Choosing the share of Mg replaced by Zn that gives MgGeTe3 (Pm) a wanted formation energy

The task is to find the share of Mg replaced by Zn that gives MgGeTe3 (Pm) a formation energy of −0.055 eV/atom. The result may differ from the target by 0.010 eV/atom. Each run uses PBEsol in GPAW. The only settings that can be computed are 0, 25, 50, 75 and 100 %.

A first calculation at 50 % yields −0.157 eV/atom.

The first value lies below the target. One run cannot tell which way to move. A second run at 100 % gives −0.056 eV/atom.

This value is close enough to −0.055 eV/atom. The search ends after two runs.